A search over the strain along [0001] under uniaxial stress for a wanted transverse strain of Ba2MnSnO6 (P-3m1)

We look for the strain along [0001] under uniaxial stress that brings the transverse strain of Ba2MnSnO6 (P-3m1) to -0.053 % within 0.010 %, calculating with PBE in VASP 6.6.1. We can perform runs at -1, -0.5, +0.5 and +1 %, but at no other settings.

A first calculation at -1 % returns 0.103 %.

The present result is too high, and a crystal that is stretched in one direction usually shrinks across it. This points to -0.5 % as the next setting. There the value comes out at 0.050 %.

Assuming a straight-line dependence through the last two runs, the target would be met at about +0.47 %. At +0.5 %, the nearest available setting, the result is -0.049 %.

That is within the tolerance, and no further run is needed.